### Looking among crystals of three elements for one with a given volume per atom

Among 11 crystals of three elements, I looked for one with a volume per atom of 8.263 Å³ (within 0.500 Å³), calculating the candidates one after another with revTPSS in VASP.

The mean atomic mass, known beforehand for all candidates, is given in the table below.

```
candidate          mean atomic mass (u)
Be4Te3Se (P-43m)                   62.2
CdCu3O4 (Pm)                       45.9
ZrTi2N3 (I4/mmm)                   38.2
B2AsN (P-4m2)                      27.6
ZrTi3O8 (Immm)                     30.2
ScCdAg2 (Heusler)                  93.3
IrRu4W (Amm2)                     130.1
Si3GeO8 (C2/m)                     23.7
NbRuN2 (P4/mmm)                    55.5
TaVC (P3m1)                        81.3
GaInAs2 (P3m1)                     83.6
```

The choice of candidates is guided by earlier results for crystals of three elements, in which a higher mean atomic mass has mostly gone together with a larger volume per atom.

1. ZrTi3O8 was calculated first and gives a volume per atom of 11.208 Å³.
2. As the result lies above the target, the search continues with Si3GeO8, where the mean atomic mass is lower at 23.7 u, and obtains 8.338 Å³.

This is the crystal we were looking for, so the search stops here.